# Screening of crystals that contain zirconium for a prescribed volume per atom

The volume per atom is calculated with PBE in CP2K for one candidate at a time, until one of 14 crystals that contain zirconium gives 23.873 Å³ within 0.500 Å³. The mean atomic mass, already known for each candidate, is listed below.

| candidate | mean atomic mass (u) |
|---|---|
| Zr3Ge2PbC2 (Cmm2) | 81.27 |
| ZrNbSi (P3m1) | 70.74 |
| Ba3Zr2HfO9 (P4/mmm) | 61.13 |
| Zr4C3N (R-3m) | 51.87 |
| SrCaZr2O6 (P4/mmm) | 40.61 |
| CaZrSi2Pb2 (Imm2) | 100.31 |
| ZrHfCo4Ge4 (Cmmm) | 79.60 |
| ZrS (rock salt) | 61.64 |
| Zr2HfC3 (P-3m1) | 66.16 |
| ZrNbO4 (P-4m2) | 41.35 |
| ZrTaWSi6 (P2) | 69.39 |
| ZrSiGe2O8 (P3) | 32.71 |
| ZrTiSn2O8 (I-4) | 42.04 |
| ZrHfSe4 (P-4m2) | 97.60 |

In choosing among the candidates, use is made of the observation that, for crystals that contain zirconium, a higher mean atomic mass mostly goes with a larger volume per atom.

First, Ba3Zr2HfO9 is calculated. Its volume per atom is 15.148 Å³.

The result is too low. CaZrSi2Pb2, whose mean atomic mass is higher at 100.31 u, follows and gives 26.099 Å³.

The linear estimate based on the last two results is a mean atomic mass of 92.35 u. ZrHfSe4, with 97.60 u, is the closest candidate left, and 24.183 Å³ is obtained.

The crystal sought is thus identified after three runs.